**Locating a desired band gap among crystals that contain tin**

Among 13 crystals that contain tin, one with a band gap of 2.644 eV, within 0.090 eV, was sought by calculating candidates in sequence with VASP and LDA. The mean nearest-neighbour distance of each candidate is known from earlier calculations and is listed in the following table.

| candidate | structure | mean nearest-neighbour distance (Å) |
|---|---|---|
| Zr2TiSnPb4O12 | I4mm | 2.08 |
| GeSn2C | R3m | 2.30 |
| Na2SnBiAsS6 | P3 | 2.55 |
| FeCu2SnS4 | Fmm2 | 2.24 |
| SiGe3Sn | R3m | 2.45 |
| CaSn2O5 | Cmcm | 2.05 |
| Si2Ge3Sn | Cmc2_1 | 2.43 |
| TiSnO3 | cubic perovskite | 2.10 |
| Cu2HgSnSe4 | I-4 | 2.42 |
| CuAuSn2 | R-3 | 2.60 |
| Be2SiSnN4 | Aem2 | 1.77 |
| Al2CdSnO6 | P-6m2 | 1.98 |
| SnO2 | P4_2/nmc | 2.03 |

Earlier results show a tendency among crystals that contain tin: a larger mean nearest-neighbour distance mostly goes with a smaller band gap. This served as a guide for the choice.

1. I began with Cu2HgSnSe4, which gave 0.000 eV.
2. To bring the value up, I chose Be2SiSnN4, whose mean nearest-neighbour distance is smaller at 1.77 Å. Its result was 2.598 eV.

Its value matches the target of 2.644 eV within the tolerance, so this is the crystal I was looking for.